Which of 15 crystals of space group I4mm has an elastic constant C11 of 280.4 GPa, within 10.0 GPa? We calculate the elastic constant C11 for one candidate at a time, with PET-OMat-S in UPET 0.3.1.

The table below shows the volume per atom for each candidate, taken from earlier calculations.

| candidate | volume per atom (Å³) |
|---|---|
| Fe2Co2Pt3 | 13.35 |
| Ni6SiS2 | 12.17 |
| FeNiPt | 12.96 |
| Fe2NiPt2 | 13.28 |
| Nb3ZnNi | 16.14 |
| Hf2NbCN2 | 11.74 |
| SrCo2SeC | 15.50 |
| Hf2Ti2VN5 | 10.45 |
| LaBC | 18.69 |
| NbNiWSi6 | 13.67 |
| Ni6SiTe2 | 14.37 |
| CoNiRu | 11.78 |
| NiRhRu | 12.95 |
| VWSi | 14.07 |
| CoCu3Ag | 12.87 |

Earlier results for crystals of space group I4mm show that those with a larger volume per atom mostly have a lower elastic constant C11. We use this to guide the choice.

The first candidate is Hf2NbCN2. Its elastic constant C11 comes out as 453.1 GPa. This is too high. So we pick a crystal with a larger volume per atom: Ni6SiTe2, with 14.37 Å³. It gives 179.6 GPa. The last two results give a linear estimate: a volume per atom of about 13.40 Å³. We take Fe2Co2Pt3, at 13.35 Å³, as the nearest remaining candidate. It gives 305.7 GPa. A straight line through the last two results puts the target at a volume per atom of about 13.55 Å³. NbNiWSi6 comes nearest among those left, with 13.67 Å³. It gives 280.1 GPa. This is the crystal we are looking for, so the search ends.